# Pressure as a means of fixing the electronic permittivity of Ba2LaTaO6 (Pmm2)

For Ba2LaTaO6 (Pmm2), the pressure is sought that gives an electronic permittivity of 4.59, with a tolerance of 0.02. All runs use PBEsol in VASP 6.6.1. The available settings are limited to 0, 2, 4 and 8 GPa, and each run uses one of these.

At 0 GPa the first result is 4.21. Since the result at the extreme setting was already too low, the search continues on the one remaining side with 2 GPa, which gives 4.30. On a linear estimate the target lies at about 8.4 GPa. Of the settings available, 8 GPa is nearest. It gives 4.59. With this result inside the tolerance, the search is concluded.